Screening crystals of space group Imm2 by bulk modulus

The question is which of 14 crystals of space group Imm2 reaches a bulk modulus of 205 GPa, to within 7 GPa. Each candidate is calculated separately with MACE-MPA-0+D3(BJ), using MACE.

The table below lists the mean nearest-neighbour distance for each candidate. These values come from earlier calculations.

| candidate | mean nearest-neighbour distance (Å) |
|---|---|
| SiGeSn2O8 | 1.87 |
| Al2B3PN4 | 1.73 |
| GaIn4As5 | 2.58 |
| SiGe2SnO8 | 1.85 |
| Mg3Zn4O7 | 1.98 |
| Al2GaSbAs2 | 2.48 |
| Mo2TeS3 | 2.46 |
| Al3SbAs2 | 2.48 |
| Al2SeS2 | 2.30 |
| CdHg4Te5 | 2.84 |
| TaNbSb2 | 2.78 |
| SrSc2TiO6 | 1.98 |
| Al3As2P | 2.39 |
| Mg6SiGeSn | 2.74 |

For crystals of space group Imm2, earlier results give a useful rule: when the mean nearest-neighbour distance is larger, the bulk modulus is mostly lower. The choice below follows this rule.

1. Starting with Mg3Zn4O7, we obtain 132 GPa.
2. The value is short of the target, so a crystal with a smaller mean nearest-neighbour distance comes next. For Al2B3PN4, with 1.73 Å, the result is 214 GPa.
3. Linear estimate: a mean nearest-neighbour distance of about 1.76 Å. Nearest candidate left: SiGe2SnO8, with 1.85 Å. Result: 226 GPa.
4. Here the rule of thumb fails. The result for SiGe2SnO8 moved away from the target, so the mean nearest-neighbour distance is not the whole story. We keep searching. To lower the result, we choose a larger mean nearest-neighbour distance. The candidate SiGeSn2O8 (1.87 Å) gives 205 GPa.

This result is within the tolerance, so this is the crystal being sought.